The question is which of 10 crystals that contain molybdenum has a Debye temperature of 815.31 K, within 20.00 K. I answer it by calculating the candidates one after another with PBEsol in the unnamed code. Earlier calculations already provide the mean nearest-neighbour distance of each candidate. I list these values here.

| candidate | mean nearest-neighbour distance (Å) |
|---|---|
| AgMo (Cmmm) | 2.632 |
| TiNbMo2 (P2/m) | 2.703 |
| TiMoSi (Fmmm) | 2.531 |
| Ti3MoC4 (I4/mmm) | 2.137 |
| AlMo3 (P4/mmm) | 2.706 |
| RhIrMo6 (P-4m2) | 2.538 |
| NbIr2Mo5 (P-4m2) | 2.554 |
| AlRu3Mo2 (P4/mmm) | 2.622 |
| HfMoCO (P3m1) | 2.210 |
| TaWMo2N4 (Amm2) | 2.166 |

Earlier results for crystals that contain molybdenum show that those with a larger mean nearest-neighbour distance mostly have a lower Debye temperature, and I used this to guide my choice.

I started with TiNbMo2. Its Debye temperature comes out as 342.90 K.

The value is too low. So the next pick is Ti3MoC4, whose mean nearest-neighbour distance is smaller, at 2.137 Å. It gives 918.47 K.

From a linear estimate over the last two runs, the mean nearest-neighbour distance should be about 2.238 Å. The closest remaining candidate is HfMoCO at 2.210 Å, which gives 500.24 K.

Drawing a straight line through the two latest results suggests a mean nearest-neighbour distance of roughly 2.155 Å. The closest remaining crystal is TaWMo2N4, at 2.166 Å, which yields 598.35 K.

The search ends here without a match. Going by my results and the rule that guided the search, the wanted crystal should have a mean nearest-neighbour distance from 2.137 Å to 2.166 Å. None of the untried candidates lies in that interval. The nearest I came was 918.47 K, for Ti3MoC4.